The goal is an electron affinity of 3.463 eV for Ge (P6_3/mmc), with a tolerance of 0.020 eV, and the setting we vary is the thickness of a hydrogen-capped film with (11-20) faces. Each run is an LDA calculation in SIESTA 5.4.2. Before these calculations, the crystal structures had already been relaxed with PBEsol. The set of possible runs is limited to 6, 8, 10 and 12 Å.

So first we try 8 Å. That gives 3.264 eV. We're below the target, and from one run we can't see which way to go. The next run, at 6 Å, gives 3.027 eV. That moved us the wrong way, so we try 10 Å, on the other side, and get 3.395 eV. Right direction, not far enough. So we continue to 12 Å and get 3.465 eV. Since this is within the tolerance of the target value, there is no need for another run.